So for Si (Ia-3), we're looking for the share of Si replaced by Ge where the mean nearest-neighbour distance comes out at 2.3210 Å, within 0.0050 Å. The runs are r2SCAN, done in GPAW 26.7.0. The choices are 0, 12.5, 50, 87.5 and 100 %. Those are the only settings we can run.

Let's begin at 50 %. We get 2.3730 Å.
We're above the target. Which way to move? One run can't say. So we try 0 %, and get 2.3205 Å.
That is close enough to 2.3210 Å. The search is done after two runs.